# Target ionisation energy among films that contain silicon

Among 10 films that contain silicon, one with an ionisation energy of 4.29 eV, within 0.10 eV, is sought. Candidates are calculated one at a time with PBE in VASP. Structures had been relaxed with PBEsol before these calculations. Earlier calculations give the following values of band gap for the candidates:

| candidate | crystal structure | film | band gap (eV) |
|---|---|---|---|
| Lu2Si2O7(110) | C2/m | 15.9 Å | 4.1 |
| SiGeSn2(11-20) | R3m | 4.3 Å, H-capped | 1.7 |
| SiTe2(110) | I-42d | 20.0 Å | 0.9 |
| Si2Sn(101) | I4_1/amd | 12.0 Å, H-capped | 0.6 |
| TiSiO4(100) | Cmmm | 9.4 Å | 0.7 |
| CaAl2Si2(11-20) | – | 8 Å, Ca at the surface | 0.4 |
| ZrSiO4(001) | I4_1/a | 7.8 Å | 4.2 |
| ZrSiC2(10-10) | P6_3mc | 14.3 Å | 0.2 |
| LaTaSi2O8(100) | I-4m2 | 10.3 Å | 3.1 |
| MgSiO3(100) | – | 12 Å, O at the surface | 4.6 |

In earlier results for films that contain silicon, the ionisation energy is mostly higher where the band gap is larger. Candidates are chosen accordingly.

The first candidate is CaAl2Si2(11-20), with an ionisation energy of 3.88 eV.

Too low. Next is SiTe2(110), whose band gap is larger at 0.9 eV, giving 5.39 eV.

The last two results, joined by a straight line, reach the target at a band gap of about 0.5 eV. Of the remaining crystals, Si2Sn(101) with 0.6 eV is closest. It gives 4.35 eV.

The result is within the tolerance, and this crystal is the one sought.